For Cd4Te3Se (P3m1), the biaxial strain in the (0001) plane is sought that gives a band gap of 0.366 eV to within 0.006 eV. Each setting is evaluated with PBEsol in VASP. Calculations are available only at -2, -1, 0, +1 and +2 %, so the question can be answered only for these settings.

Starting at 0 %, the calculation returns 0.322 eV.

Because the value falls short of the target and one run gives no direction, the next calculation is made at +2 %, with the result 0.365 eV.

Since the target of 0.366 eV is met within the tolerance, the search stops here.